# Search among crystals of two elements for a set effective hole mass

Target: an effective hole mass of 0.654 mₑ, within 0.050 mₑ, for one of 11 crystals of two elements. Calculations are done one at a time with HSE06 in VASP. All calculations start from structures relaxed with r2SCAN+rVV10. Earlier calculations give the minimum direct gap of each candidate:

| candidate | structure | minimum direct gap (eV) |
|---|---|---|
| ZrS2 | P6_3mc | 2.429 |
| PbS | Cmcm | 1.685 |
| CS2 | Pa-3 | 4.178 |
| CO2 | Cmce | 9.049 |
| BP | P6_3/mmc | 1.352 |
| TiS2 | P6_3mc | 1.154 |
| Se2C | Pa-3 | 3.298 |
| Te2C | Pa-3 | 1.905 |
| PbS2 | P6_3mc | 0.999 |
| PtS2 | P6_3mc | 1.927 |
| ZnS | Cmcm | 3.271 |

Choice of candidate uses a trend from earlier results: among crystals of two elements, those with a larger minimum direct gap mostly have a larger effective hole mass.

First candidate: TiS2, with an effective hole mass of 0.254 mₑ. To bring the value up, PtS2 is chosen (minimum direct gap 1.927 eV, larger). Result: 1.348 mₑ. Drawing a straight line through the two latest points gives a minimum direct gap of roughly 1.437 eV. BP, with 1.352 eV, is nearest and yields 0.372 mₑ. Linear estimate: target at a minimum direct gap near 1.518 eV. Of the remaining candidates, PbS at 1.685 eV comes closest. Result: 0.215 mₑ. The rule of thumb fails for PbS: its result lies further off. The minimum direct gap is only a rough guide. To bring the value up, Te2C is chosen (minimum direct gap 1.905 eV, larger). Result: 0.651 mₑ. It meets the target of 0.654 mₑ. This is the crystal sought.